Goal: find which of 14 crystals that contain indium has a volume per atom of 30.8 Å³, within 0.5 Å³. We calculate the volume per atom one candidate at a time with PBE+U in VASP.

The table below gives the mean atomic mass, known in advance, for each candidate.

| candidate | mean atomic mass (u) |
|---|---|
| Mn4Al2In3O14 (P321) | 36.62 |
| Sr3CrInO6 (R-3c) | 47.79 |
| InNiF3 (cubic perovskite) | 46.10 |
| Eu2Tb3In3 (P6_3/mcm) | 140.65 |
| Gd2In6Cd2Pt (P4/mmm) | 129.39 |
| Li2V3InO8 (C2/m) | 29.25 |
| GdMn4Al4In4 (I4/mmm) | 72.63 |
| Gd2InPd2 (P4/mbm) | 128.43 |
| KInNiF6 (Imma) | 36.29 |
| V2In2Sb2O9 (Pbam) | 47.94 |
| Sr3InCoO6 (R-3c) | 48.42 |
| In2Co2O5 (P6_3/mmc) | 47.50 |
| Gd2InSbO7 (Imma) | 60.28 |
| NbInCo2O6 (P1) | 42.16 |

Earlier results for crystals that contain indium show that those with a higher mean atomic mass mostly have a larger volume per atom. This guides the choice of candidates. We start with KInNiF6 and get 17.4 Å³. Below target, so a higher mean atomic mass is next: Gd2InPd2 (128.43 u) gives 23.1 Å³. That is too low, so we move to a crystal with a higher mean atomic mass: Eu2Tb3In3, at 140.65 u. It gives 31.1 Å³. That settles it. This crystal is the one sought, found after three runs.